For HfTiO4 (Cmmm), the biaxial strain in the (001) plane is sought at which the density comes to 6.73 g/cm³ (within 0.01 g/cm³). The runs use SevenNet-l3i5 in SevenNet 0.13.0. Only the settings -1.6, -0.8, 0, +0.8 and +1.6 % are available for runs.

At 0 % the first run gives 6.86 g/cm³. So far the value is too high, and stretching a crystal usually lowers its density. Hence the next run uses +1.6 %. Result: 6.72 g/cm³. The result is close enough to 6.73 g/cm³, and the search is complete after two runs.